# Which biaxial strain in the (001) plane gives Ti3TaSi3Ge (Pmm2) the wanted strain normal to the plane

At which biaxial strain in the (001) plane does the strain normal to the plane of Ti3TaSi3Ge (Pmm2) reach 1.2 %, within 0.3 %? We answer this with MACE-MPA-0 calculations in MACE. We can run calculations only at -2.4, -1.2, +1.2 and +2.4 %.

Starting at +1.2 %, the calculation gives -1.3 %. The current result is too low, and a crystal that is stretched in a plane usually gets thinner across it. The next run therefore uses -1.2 % and yields 1.3 %. This value falls within the tolerance, and the search concludes.